Calculations with rVV10 in the unnamed plane-wave code are made, candidate by candidate, to find which of 10 point defects in crystals that contain aluminium reaches a substitution energy of 0.4 eV within 0.1 eV.

Earlier calculations give the distance to the site's neighbours of every candidate, as listed in the following table.

| candidate | crystal structure | defect | mean distance to neighbours (Å) |
|---|---|---|---|
| Al4Se3S | P3m1 | Ge-doped, cell of 32 atoms | 2.5734 |
| LiAlO2 | P4_12_12 | Zn-doped, cell of 32 atoms | 2.1375 |
| Al2GaTe3 | C2/m | Cd-doped, cell of 36 atoms | 2.8461 |
| AlGe2SbTe5 | P3m1 | Zn-doped, cell of 36 atoms | 3.1671 |
| AlB5N6 | Cm | C-doped, cell of 36 atoms | 1.4152 |
| AlBP2 | C2/m | C-doped, cell of 48 atoms | 1.8688 |
| AlB6N7 | R3 | C-doped, cell of 56 atoms | 1.4939 |
| AlGa7Se5S3 | P3m1 | Ge-doped, cell of 48 atoms | 2.5342 |
| Al2SbP | P-4m2 | Ge-doped, cell of 32 atoms | 2.4731 |
| Al3Ga5Se4S4 | P3m1 | Te-doped, cell of 48 atoms | 2.6749 |

A trend is known from earlier results for point defects in crystals that contain aluminium: a larger distance to the site's neighbours mostly goes with a lower substitution energy. It is applied here to guide the choice.

A value of 4.1 eV is calculated for the first candidate, C-doped AlB6N7.

As the last value lies above the target, Zn-doped AlGe2SbTe5, with a larger distance to the site's neighbours of 3.1671 Å, follows. It yields 0.3 eV.

The crystal sought is thereby found, and no further candidates are examined.